This entry identifies which of 12 crystals of space group P3m1 has a maximum zone-centre phonon frequency without LO shift of 625 cm⁻¹, within 20 cm⁻¹. It calculates the maximum zone-centre phonon frequency without LO shift for one candidate at a time with SevenNet-l3i5 in SevenNet. Each candidate already has a calculated bulk modulus from earlier work, listed here:

\begin{tabular}{lr}
\hline
candidate & bulk modulus (GPa) \\
\hline
ZnHgS2 & 56.6 \\
AuPdSnSb & 86.3 \\
ZnCd2CuO4 & 109.2 \\
Si3Sn5 & 51.7 \\
Y2Sc3GaN6 & 181.3 \\
FeW3B8 & 325.2 \\
TiAl2Mo3C2 & 159.6 \\
TiNbCo8W2 & 237.7 \\
ScCuTe2 & 57.3 \\
LuYBi2O6 & 124.5 \\
Si11Pb & 70.8 \\
AlCoCuIr & 188.6 \\
\hline
\end{tabular}

For crystals of space group P3m1, earlier results link a higher bulk modulus to a higher maximum zone-centre phonon frequency without LO shift in most cases. The choice of the next candidate follows this trend.

A calculation for ZnCd2CuO4, the first candidate, gives a maximum zone-centre phonon frequency without LO shift of 517 cm⁻¹. Too low. A candidate with a higher bulk modulus follows, namely TiAl2Mo3C2 at 159.6 GPa, and yields 623 cm⁻¹. The crystal therefore fits the target, which ends the search.